Here I looked for the biaxial strain in the (110) plane that gives Ni4N (Pm-3m) an in-plane stress of −1.58 GPa, allowing a deviation of 0.30 GPa. All runs used LDA in VASP 6.6.1. Since the calculations can only be done at -1, -0.5, +0.5 and +1 %, the question really comes down to which of these settings gets closest.

A first run at +0.5 % gives 1.50 GPa.
The current result is too high, and more stretching needs more tensile stress. Putting those two together, the next setting to try was −0.5 %. It gave −1.54 GPa.
That is within the tolerance, so the search stops here.